**Young's modulus across crystals of space group Pm: search for a target value**

Using MACE with MACE-MPA-0, candidates from 15 crystals of space group Pm are calculated one by one until one has a Young's modulus of 239 GPa within 9 GPa.

The volume per atom of each candidate is known from earlier calculations, as listed below.

```
candidate	volume per atom (Å³)
FeCo4W3P4	11.7
CdGeH2O4	9.4
FeNi2Pt	12.6
CoNi2PtSi4	12.8
PdPtRu2Si4	14.4
WPbO5	14.5
Ni7IrSi6Ge2	12.8
In3AsPN	23.3
Ti2Ta2CN	13.2
Ti5NiPd2Si8	14.5
ZrTiMoN3	10.8
NiPtRu2Si3Ge	14.1
Mg2ZnCdS4	23.1
Mg8TeSeS6	25.0
Ga6As4PN	21.0
```

Guiding the choice is a trend from earlier results for crystals of space group Pm: those with a larger volume per atom mostly have a lower Young's modulus.

Starting with Mg8TeSeS6 gives 44 GPa.

Below target, so the search moves to a smaller volume per atom: FeNi2Pt at 12.6 Å³ gives 244 GPa.

The search ends here, after two runs: this crystal meets the target, 239 GPa.